The goal is a formation energy of −0.614 eV/atom, within 0.090 eV/atom. The candidates are 16 crystals that contain zinc. We compute them one by one using MACE-MPA-0 in MACE.

We start from what earlier calculations give us. That is the mean nearest-neighbour distance of every candidate, listed below.

```
candidate           mean nearest-neighbour distance (Å)
Zn4TeSeS2 (P3m1)                                  2.412
MgZr2ZnO6 (Cm)                                    2.072
Mg2Zn2CdO5 (R3m)                                  2.011
Mg2Zn2CdSe5 (R3m)                                 2.544
MgZnSe2 (Cm)                                      2.522
Th2Zn17 (R-3m)                                    2.655
TiZn2GeO6 (R3)                                    1.923
MgZn8CdSe10 (P3m1)                                2.505
ZnCdO2 (Pmmn)                                     2.185
TaZn3 (Cu3Au type)                                2.782
Mg3ZnO4 (Cm)                                      2.016
ZnCdTeSe (I-4m2)                                  2.626
K4ZnAsP (R3m)                                     2.867
ZnCo2Se4 (spinel)                                 2.418
Zn7Se6S (Imm2)                                    2.451
ScZn5 (P6/mmm)                                    2.634
```

Among crystals that contain zinc, earlier results link the two properties. A larger mean nearest-neighbour distance mostly comes with a higher formation energy. That guides the next choice.

We start with TiZn2GeO6. The result is −2.091 eV/atom. We fell short. So we pick ZnCo2Se4, which has a larger mean nearest-neighbour distance of 2.418 Å. The result is −0.393 eV/atom. Draw a straight line through the last two results. It puts the target at a mean nearest-neighbour distance of about 2.354 Å. Of the crystals left, Zn4TeSeS2 comes nearest, at 2.412 Å. It gives −0.665 eV/atom. This is close enough. Zn4TeSeS2 comes out at −0.665 eV/atom. In total we needed three runs.